Which strain along [1-100] under uniaxial stress gives ZnSnO3 (R3c) the band gap we want?

In this exercise, we look for the strain along [1-100] under uniaxial stress at which ZnSnO3 (R3c) has a band gap of 2.98 eV, to within 0.01 eV. The calculations use HSE06 in VASP. You can only run the calculation at the following settings: 0, +1.2, +2.4 and +3.6 %.

The first run, at 0 %, gives 3.15 eV. Our first run sat at the end of the range of settings, and its value came out too high. Only settings on one side remain, so we try +1.2 % next, which gives 3.10 eV. The linear estimate from the last two runs is about +4.1 %. Of the available settings, +3.6 % is nearest. It gives 2.98 eV. This lies within the tolerance of the target, so no further runs are needed.